**Locating a crystal with a given entropy at 298 K among crystals that contain aluminium**

We have 12 crystals that contain aluminium and want one with an entropy at 298 K of 13.97 J/(K·mol of atoms), give or take 0.80 J/(K·mol of atoms). The entropy at 298 K is obtained from PBEsol calculations in VASP 6.6.1, for one candidate after another. The table below gives the known mean atomic mass of each candidate.

| candidate | mean atomic mass (u) |
|---|---|
| Li2AlGaTe4 (I-4) | 77.6 |
| AlGaHgS4 (I-4) | 60.8 |
| AlGa3Sb4 (R3m) | 90.4 |
| AlGaSbP (P3m1) | 62.4 |
| AlAgTe2 (I-42d) | 97.5 |
| TaNbAl6 (Cmmm) | 54.5 |
| Al2CoOs (P4/mmm) | 75.8 |
| Al3BAs4 (P-43m) | 48.9 |
| Al6P5N (P31m) | 27.6 |
| InAlSb2 (P-4m2) | 96.3 |
| ScAlN2 (R3m) | 25.0 |
| Al2Ni (P-3m1) | 37.6 |

In earlier results for crystals that contain aluminium, candidates with a higher mean atomic mass have mostly had a higher entropy at 298 K, which points the search in a useful direction.

Our first choice is InAlSb2. Its entropy at 298 K is 38.96 J/(K·mol of atoms). That is too high, so next we take a crystal with a lower mean atomic mass: ScAlN2, whose mean atomic mass is 25.0 u. It gives 13.57 J/(K·mol of atoms). The search is therefore over: this crystal meets the requirement.